Which of 8 crystals of space group Pmm2 that contain carbon has a density of states near the Fermi level of 0.35 states/eV per atom, within 0.01 states/eV per atom? Calculations with HSE06 in the unnamed plane-wave code answer this, one candidate at a time. It should be said that the structures were not relaxed in these calculations but had been relaxed beforehand with r2SCAN. The mean atomic mass is already known for every candidate and is listed in the table below.

| candidate | mean atomic mass (u) |
|---|---|
| NbWSiC | 79 |
| WMoSiC | 80 |
| TaMoCN | 76 |
| TaNbCN | 75 |
| Ta2WMoC4 | 86 |
| TiTaCN | 64 |
| TaWCN | 98 |
| VWSiC | 69 |

Earlier results for crystals of space group Pmm2 that contain carbon show that those with a higher mean atomic mass mostly have a lower density of states near the Fermi level. This guides the choice among the candidates.

1. We begin with TiTaCN, for which the calculation gives 0.46 states/eV per atom.
2. This is too high, so a crystal with a higher mean atomic mass comes next: VWSiC, whose mean atomic mass is 69 u. It gives 0.35 states/eV per atom.

With this value inside the tolerance, the crystal in question has been found.